The task was to find, among 9 crystals that contain indium, one whose effective hole mass was 2.22 mₑ within 0.07 mₑ. Candidates were calculated one at a time with PBEsol in GPAW 26.7.0. All structures had first been relaxed with LDA.

Earlier calculations had given the band gap for every candidate, as listed below.

| candidate | band gap (eV) |
|---|---|
| InBN2 (P3m1) | 0.374 |
| ScInN2 (R-3m) | 1.846 |
| ScInSi2O7 (C2) | 3.775 |
| Al3In3As5P (P3m1) | 0.623 |
| ScGaIn2O6 (R3) | 2.526 |
| AlGa6InAs8 (I-42m) | 0.683 |
| ScAl2InAs4 (P3m1) | 0.552 |
| ScInN2 (P3m1) | 1.149 |
| Y6ScInN8 (C2/m) | 0.434 |

For crystals that contain indium, a larger band gap had mostly come with a larger effective hole mass in earlier results, so the search followed that trend. For the first candidate, ScInN2 (P3m1), the effective hole mass came out as 0.52 mₑ. Since the result was too low, we chose ScInSi2O7, with a larger band gap of 3.775 eV. It gave 2.18 mₑ. ScInSi2O7 met the target with 2.18 mₑ, after two runs.